The question is which of 9 crystals that contain zinc reaches a band gap of 1.2 eV to within 0.1 eV. Candidates are calculated one after another with r2SCAN+rVV10 in VASP. No relaxation was performed at this stage. The structures had already been relaxed with PBEsol.

Already available for all candidates is the mean atomic mass, tabulated below.

| candidate | structure | mean atomic mass (u) |
|---|---|---|
| Zn4CdAu2Pt | R-3m | 120.37 |
| MgZnO2 | Pmc2_1 | 30.42 |
| ZnCo2C | Heusler | 48.81 |
| Zn4CdAu2Pd | R-3m | 109.29 |
| ZnTe | zinc blende | 96.49 |
| ZnAl4CdO8 | F-43m | 29.55 |
| ZnHgSiSe4 | I-4 | 87.13 |
| Zn2AgAu | Heusler | 108.90 |
| Mg2ZnCdO4 | P4mm | 36.30 |

Earlier work on crystals that contain zinc shows that a higher mean atomic mass is mostly found together with a smaller band gap, and this is used to direct the search. Candidate 1: ZnCo2C. Result: 0.0 eV. The result falls short of the target. The next candidate therefore has a lower mean atomic mass: ZnAl4CdO8 (29.55 u), which gives 3.9 eV. The last two results, taken on a straight line, point to a mean atomic mass of about 42.88 u. The next candidate is therefore Mg2ZnCdO4 (36.30 u), giving 1.2 eV. That identifies the crystal in question, and the search stops here.